# Finding the pressure at which YNi2B2C (I4/mmm) reaches a target mean nearest-neighbour distance

Using UPET with PET-OMat-S, we search for the pressure that gives YNi2B2C (I4/mmm) a mean nearest-neighbour distance of 1.8331 Å, accepting any result within 0.0010 Å of this value. Within the present set of calculations, the setting can take only the values 0, 3, 6 and 9 GPa, and values in between are not accessible.

The search opens with a run at 0 GPa, which gives 1.8589 Å. As the current result is too high and pressure usually brings the atoms closer together, the search continues on the side this indicates, with 3 GPa. That run gives 1.8499 Å.

A linear estimate based on the two latest runs puts the target near 8.6 GPa. Running at 9 GPa, the nearest available setting, we obtain 1.8335 Å. The target of 1.8331 Å is thus met within the tolerance, which concludes the search.